For AlN (P6_3/mmc), the thickness of a film with (0001) faces required to bring the ionisation energy to 5.645 eV, within 0.020 eV, was established by a series of LDA calculations with VASP. The structures used here were obtained from a preceding relaxation with PBE. No runs are possible at settings other than 6.3, 10.4, 14.6 and 18.8 Å.

At 18.8 Å, a value of 5.402 eV was obtained.

The first run was performed at an end of the range of settings and fell short of the target. The remaining candidates therefore lay on one side only, and the calculation was repeated with 14.6 Å, giving 5.511 eV.

Since the previous change was insufficient though correct in direction, the next run was made further on, at 10.4 Å, yielding 5.645 eV.

The target of 5.645 eV is thus met within the tolerance, and the search was concluded after three runs.